The question is which of 12 crystals that contain tin has a band gap of 1.020 eV, to within 0.040 eV. The band gap is calculated for one candidate at a time with LDA in Quantum ESPRESSO. The table below gives the volume per atom of every candidate, taken from earlier calculations.

```
candidate              volume per atom (Å³)
ZnSnSe2 (P-4m2)                      27.734
Si4Ge3Sn (Pmm2)                      22.049
HfNiSn (half-Heusler)                17.947
Si3SnC4 (P3m1)                       11.425
AuSn4 (Ccce)                         24.096
Sn2Se3S (P3m1)                       23.672
SrSn3Te4 (Pm-3m)                     31.492
Mg2Ti3SnO10 (Cm)                     11.448
HfPtSn (half-Heusler)                20.528
Sn5Te2S3 (I4/mmm)                    25.979
Sr3SnTe4 (Pm-3m)                     33.858
NbCoSn (half-Heusler)                16.645
```

As a guide: in earlier results for crystals that contain tin, a larger volume per atom usually came with a smaller band gap.

A first run on Sn5Te2S3 returns a band gap of 0.000 eV. The value falls short, so we pick NbCoSn, with a smaller volume per atom of 16.645 Å³. Result: 1.028 eV. This crystal is the one sought, and the search ends.